This page records a search for the share of Cs replaced by Rb that brings the density of CsGaS2 (C2/c) to 3.25 g/cm³ (tolerance 0.02 g/cm³), using r2SCAN as implemented in VASP. Results can be obtained at 0, 25, 50, 75 and 100 %, but not at intermediate or further settings.

Starting at 100 %, the calculation returns 3.16 g/cm³.

The value from the first run, taken at an end of the range, was too low. Since the search cannot go further in that direction, it proceeds to 75 %, where the value is 3.25 g/cm³. This result is close enough to the target, within the stated tolerance, and the search ends at this point.